The task is to find, among 15 crystals of four elements, one with a minimum optical phonon frequency of 184 cm⁻¹ ± 3 cm⁻¹. Candidates are calculated one by one with PBEsol in the unnamed plane-wave code. For each candidate, the bulk modulus is already known from earlier calculations. The values follow.

```
candidate            bulk modulus (GPa)
TiVCN (P4mm)                      303.4
Ba3ZrHf2O9 (P4/mmm)               167.2
TaGaCd2As4 (Pmm2)                  61.5
LiAl2AgS4 (I-4)                    58.8
SrCoGe2O6 (C2/c)                  107.7
Mg3TeSeS (P3m1)                    45.1
Hf2WCN2 (P3m1)                    291.0
Ti4InGeC2 (P-6m2)                 152.0
CdAu2SnTe4 (I-42m)                 50.3
MgCdSeS (Pmm2)                     54.0
HfTi2MoN4 (P4mm)                  299.5
CdAg2SnTe4 (I-42m)                 44.6
Al2TeSeS (Cc)                      26.1
Mg2ZnCd2S5 (Imm2)                  62.7
Ba2SiGeN4 (I-4)                   124.8
```

Earlier results for crystals of four elements show that a higher bulk modulus mostly goes with a higher minimum optical phonon frequency. This guides the choice among the candidates.

First comes Ba3ZrHf2O9, with a minimum optical phonon frequency of 65 cm⁻¹.

That is too low. The next candidate has a higher bulk modulus. It is TiVCN, at 303.4 GPa, and it gives 184 cm⁻¹.

This is the crystal that was sought. The search ends.